Out of 12 crystals of three elements, one with a maximum zone-centre phonon frequency without LO shift of 192.0 cm⁻¹ is sought, within 20.0 cm⁻¹. Each candidate is calculated in turn with PBEsol in VASP. Earlier calculations give the mean nearest-neighbour distance for each candidate, as listed below.

```
candidate     structure  mean nearest-neighbour distance (Å)
GeSnS4              I-4                                2.256
RuSbAs           Pmn2_1                                2.502
ScZnSb     half-Heusler                                2.765
TaAlO4            I-4m2                                1.935
Co2RuMo          P4/mmm                                2.563
LiInO2         P4_12_12                                1.968
TiNbRu2         Heusler                                2.679
Ga2PN             P-4m2                                2.099
YScN2             P-3m1                                2.327
TiWO4              Cmmm                                1.971
FePdPt2            Pmmm                                2.678
HfMoSi             Ima2                                2.595
```

Earlier results for crystals of three elements show that those with a larger mean nearest-neighbour distance mostly have a lower maximum zone-centre phonon frequency without LO shift. This guides the choice of the next candidate. The first calculation, for GeSnS4, gives 383.7 cm⁻¹. The result is above the target. A crystal with a larger mean nearest-neighbour distance is next, Co2RuMo at 2.563 Å, and it gives 238.9 cm⁻¹. Joining the last two results by a straight line suggests a mean nearest-neighbour distance of about 2.662 Å. FePdPt2, at 2.678 Å, is the nearest remaining candidate and gives 217.7 cm⁻¹. Since the value is too high, TiNbRu2 is chosen next for its larger mean nearest-neighbour distance, 2.679 Å. It gives 215.5 cm⁻¹. The value lies above the target, so the next candidate needs a larger mean nearest-neighbour distance. ScZnSb, with 2.765 Å, gives 192.5 cm⁻¹. The result meets the target value 192.0 cm⁻¹. This crystal is the one sought, found after five runs.